For Sn3Te2Se (P-3m1), the biaxial strain in the (0001) plane is varied until the mean nearest-neighbour distance is within 0.0010 Å of 3.0583 Å. All runs use PBEsol in VASP 6.6.1. The permitted settings are -2.25, -1.5, -0.75 and 0 %. No other values can be requested.

Starting value: 3.0653 Å at 0 %. −0.75 % is chosen next. The value so far is too high, and stretching a crystal usually moves its atoms apart. The run with −0.75 % gives 3.0579 Å. The result matches 3.0583 Å within the tolerance. The search ends after two runs. Interpolation between runs places exactly 3.0583 Å at about −0.709 %.